Calculations with PET-MAD-S 1.6 in UPET serve to find the biaxial strain in its plane that brings the maximum zone-centre phonon frequency without LO shift of ReWO6 (single layer) to 1048 cm⁻¹, to within 1 cm⁻¹. Calculations are available only at 0, +1.2, +2.4 and +4.8 %, so the answer must be chosen from these settings.

A first calculation at 0 % yields 1045 cm⁻¹. A value below the target at the extreme first setting leaves only the settings on one side. Of these, +2.4 % comes next and yields 1052 cm⁻¹.

A straight line through the two latest results gives about +1.0 % for the target. The nearest available setting, +1.2 %, yields 1048 cm⁻¹. This agrees with the target of 1048 cm⁻¹ within the tolerance, so the search ends after three runs.